At which share of Ce replaced by Zr does the density of CeO2 (fluorite) reach 6.91 g/cm³, within 0.04 g/cm³? Calculations with SevenNet-l3i5 in SevenNet answer this. Runs are possible only at 0, 25, 75 and 100 %.

The first run is at 25 % and gives 6.80 g/cm³. This is below the target. To learn which way to go, a second run is made at 100 %. It gives 6.00 g/cm³.

The step went the wrong way. Next is 0 %, on the opposite side. It gives 7.01 g/cm³. The target 6.91 g/cm³ is bracketed by two neighbouring settings, 0 % and 25 %. Both results lie outside the tolerance. So no setting is found. The closest is 0 %, which gives 7.01 g/cm³. Linear interpolation suggests about 12 %.

All runs are listed below in the order they were made.

```
share replaced (%)  density (g/cm³)
25                             6.80
100                            6.00
0                              7.01
```